### Finding the biaxial strain in the (001) plane that gives Li2O (antifluorite) a chosen band gap

At which biaxial strain in the (001) plane does the band gap of Li2O (antifluorite) come to 5.706 eV? The tolerance is 0.020 eV. To answer this, I ran r2SCAN+D3(BJ) calculations in GPAW. The calculations can only be done at 0, +1.2, +2.4 and +3.6 %.

The search begins at +3.6 %. Here the result is 5.463 eV. The first result, taken at the outermost setting, was under the target. The search can only move one way from there, so +1.2 % followed, giving 5.649 eV. The last two runs define a straight line. This line reaches the target at roughly +0.5 %. The run at the nearest setting, 0 %, gives 5.756 eV. The target of 5.706 eV cannot be met with the available settings. It lies between the results of the neighbours 0 % and +1.2 %. Both results are outside the tolerance. The nearest is 0 %, at 5.756 eV. The target would be reached at about +0.6 % on a straight line between them.